# Screening crystals that contain germanium by minimum direct gap

This section searches 9 crystals that contain germanium for a minimum direct gap of 4.377 eV within 0.100 eV. Each candidate is calculated in turn with LDA in GPAW. Before these calculations, the crystal structures are relaxed with PBE. For all candidates, the mean atomic mass is known in advance, as the following table shows.

```
candidate       mean atomic mass (u)
Si3Ge (Pmma)                      39
Ge2SnS3 (Cm)                      60
Li2WGeO6 (R-3)                    37
Ti2GeO6 (C222)                    29
Si11Ge (Cm)                       32
MgGeSn2O6 (R3)                    43
SiGe3O8 (Cmmm)                    31
MgTi2GeO6 (R3)                    29
Sc2SiGeO7 (Cm)                    28
```

For crystals that contain germanium, earlier results link a higher mean atomic mass to a mostly smaller minimum direct gap, and the search relies on this link.

Our first calculation, for Si11Ge, gives a minimum direct gap of 0.950 eV. This is too low, so we turn to a crystal with a lower mean atomic mass: Sc2SiGeO7, with 28 u, which gives 4.375 eV. With this value within the tolerance, the search has found its crystal after two runs.